# The shear strain between [110] and [001] required for a chosen band gap in C (diamond)

At which shear strain between [110] and [001] does the band gap of C (diamond) come to 4.107 eV, to within 0.010 eV? We answer this question with PBE calculations in Elk. The structures on which these results rest had been relaxed with PBEsol beforehand. The search is restricted to the settings at which runs can be performed, namely 0, +1.8, +3.6 and +5.4 %.

The calculation at 0 %, our starting point, gives 4.161 eV. The first run was made at the extreme setting, and the value obtained is too high. Only settings on one side remain, so +1.8 % is taken next. It gives 4.112 eV. The result is within the tolerance, so the target of 4.107 eV is met and no further runs are needed.